For AlGaIn2As4 (R3m), the question is which share of As replaced by Sb gives a mean nearest-neighbour distance of 2.520 Å, with a tolerance of 0.010 Å. The runs use PET-OMAD-S in UPET. Calculations are available only at 0, 37.5, 62.5, 75 and 100 %.

Starting at 62.5 %, the result is 2.609 Å. The result lies above the target. Since one run cannot show the direction, a second one is made at 0 %. It yields 2.515 Å.

Since the value is now within the tolerance, no further runs are needed. The search took two runs in all. Between the runs, a value of exactly 2.520 Å would lie at roughly 3.3 %.